The question here is simple: which strain along [001] under uniaxial stress gives ZrHf2TiO8 (Pm) an effective hole mass of 2.85 mₑ, to within 0.01 mₑ? We answer it step by step with r2SCAN calculations in VASP. The crystal structures used here had already been relaxed with PBEsol, which is a different method. We are limited to a fixed set of settings here, namely 0, +1, +2 and +3 %, so no other values can be chosen.

A first run at +2 % returns 2.92 mₑ. Too high, then. One run alone does not show the direction, so we also run at +1 %, which gives 2.85 mₑ. This is near enough to 2.85 mₑ, so we stop after two runs.